# Selecting among crystals of four elements by bulk modulus

A bulk modulus of 40.89 GPa, to within 6.00 GPa, is sought among 13 crystals of four elements. Each candidate in turn is calculated with PBEsol in VASP.

For each candidate, the volume per atom is already known from previous calculations and is tabulated below.

```
candidate            volume per atom (Å³)
Ni4CuAgSn2 (P4/mmm)                 13.48
GaIn2Sb2As (I-4m2)                  30.43
Y6GaInC2 (Fm-3m)                    22.62
Ba2YNbO6 (Fm-3m)                    14.94
Ga2CuAgSe4 (I-4)                    22.89
Al4InAs2P3 (Imm2)                   22.33
Lu2ScInN4 (I-4m2)                   12.56
YSc2InN4 (Pmm2)                     12.34
CdPb2Te2S (P-3m1)                   28.53
Al2GaInSb4 (P-42m)                  30.37
Cs2InSbBr6 (Fm-3m)                  38.07
Ga2In2Bi3As (Pmm2)                  32.23
Sc2GaInN4 (R-3m)                    11.10
```

The choice is guided by earlier results for crystals of four elements: within that group, those with a larger volume per atom mostly show a lower bulk modulus.

Beginning with Sc2GaInN4, the result is 206.25 GPa.

The value is too high. A crystal with a larger volume per atom is taken next, Ga2In2Bi3As (32.23 Å³), and gives 42.65 GPa.

This crystal matches the target within the tolerance and is the one sought.